### Matching a wanted density within a set of crystals of three elements

The question is which of 10 crystals of three elements has a density of 4.5 g/cm³, within 0.2 g/cm³. We calculate the density one candidate at a time, with SevenNet-0 in SevenNet 0.13.0. We already know the mean atomic mass of all candidates, as follows.

\begin{tabular}{lr}
\hline
candidate & mean atomic mass (u) \\
\hline
Ge2SnS3 (P4/mmm) & 60 \\
DyScTe2 (R-3m) & 116 \\
In2CoAu (Cmmm) & 121 \\
ZnCd2Te3 (Imm2) & 112 \\
Al3Ga2As5 (R3m) & 60 \\
Ca3GeN (Pm-3m) & 41 \\
ScNbO4 (P2/c) & 34 \\
Si3Ge2C (P3m1) & 40 \\
AlBiO3 (R3m) & 57 \\
In2Si2O7 (C2/m) & 36 \\
\hline
\end{tabular}

Among crystals of three elements, a higher mean atomic mass has mostly gone with a higher density in earlier results. We use this to decide which candidate to try.

The search begins with Ca3GeN, whose density turns out to be 3.0 g/cm³.

We are below the target, so we move to a higher mean atomic mass and take Ge2SnS3 (60 u). The result is 4.5 g/cm³.

This crystal satisfies the requirement, and we can stop after two runs.